## Finding the pressure that gives TaNbN2 (Cm) a target lattice parameter b

At what pressure does TaNbN2 (Cm) reach a lattice parameter b of 3.128 Å, to within 0.003 Å? Calculations with PBEsol in VASP can settle this. Only the following settings are available for the runs: 0, 3, 6 and 12 GPa.

At 0 GPa the result is 3.148 Å. The value so far is too high. Since pressure usually shortens the lattice parameters, the next setting to try is 6 GPa, and that gives 3.113 Å. From the last two results, a straight line hits the target at roughly 3.4 GPa. The nearest setting, 3 GPa, gives 3.130 Å. That is within the tolerance, so the search stops here.